At what biaxial strain in the (110) plane does HfRu (CsCl type) have a maximum zone-centre phonon frequency without LO shift of 179.63 cm⁻¹, within 1.00 cm⁻¹? This is determined by calculation, using PBEsol in SIESTA. Calculations can only be run at the following settings: -3, -2, -1 and 0 %.

A first calculation at 0 % yields 171.04 cm⁻¹. Because the first setting was at the edge of the range and its value was too low, the remaining settings all lie in one direction. -2 % follows and returns 189.21 cm⁻¹.

On a linear estimate the target lies at roughly -0.9 %, so the next run was at -1 %. It gives 180.09 cm⁻¹. That is close enough to the target, and the search stops at this point.